Among 12 crystals of space group P6_3mc that contain oxygen, the aim is to find one with an effective electron mass of 0.62 mₑ, within 0.10 mₑ. The effective electron mass is calculated with r2SCAN in the unnamed plane-wave code, one candidate at a time.

For each candidate, earlier calculations provide the minimum direct gap. They are summarised below.

| candidate | minimum direct gap (eV) |
|---|---|
| La4MgS6O | 3.27 |
| YGaCO | 2.94 |
| YScCO | 1.61 |
| SnSiO4 | 3.76 |
| YInCO | 1.44 |
| CaAlAsO | 2.96 |
| TiSiO4 | 4.58 |
| CaGaAsO | 2.20 |
| Zn2GeO3 | 0.73 |
| SrPbO3 | 1.88 |
| CuCNO | 1.75 |
| YAlCO | 2.50 |

For crystals of space group P6_3mc that contain oxygen, those with a larger minimum direct gap have mostly shown a larger effective electron mass in earlier results. The choice of the next candidate follows this pattern.

The calculation begins with YInCO and yields 0.29 mₑ. This result is too low. A crystal with a larger minimum direct gap is taken next. This is SrPbO3, with a minimum direct gap of 1.88 eV, and it gives 0.41 mₑ. A straight line through the last two results puts the target at a minimum direct gap of about 2.65 eV. Of the remaining candidates, YAlCO comes nearest, with 2.50 eV. It gives 0.49 mₑ. Fitting a straight line through the last two results points to a minimum direct gap of about 3.51 eV. La4MgS6O is the closest candidate left, at 3.27 eV, and gives 2.76 mₑ. Too high a value calls for a smaller minimum direct gap. The candidate YGaCO, with 2.94 eV, is calculated next and gives 0.63 mₑ. This crystal meets the target of 0.62 mₑ within the tolerance. Five runs were needed in total.